Let me now determine at which biaxial strain in the (001) plane the minimum direct gap of BaTiO3 (Amm2) equals 2.440 eV to within 0.008 eV. I calculate it with optB88-vdW, running VASP. For this question I work with the settings -3, -2, -1 and 0 % only, because those are the ones at which a run can be done.

To start, I take 0 % and get 2.601 eV. My first run used a setting at one end of the range, and the value came out too high. That leaves settings on one side only, so I try -1 % next, which gives 2.540 eV.

A straight line through the last two runs reaches the target at about -2.6 %. The nearest setting available is -3 %, which gives 2.439 eV. The result lies within the tolerance of the target, so I am done after three runs.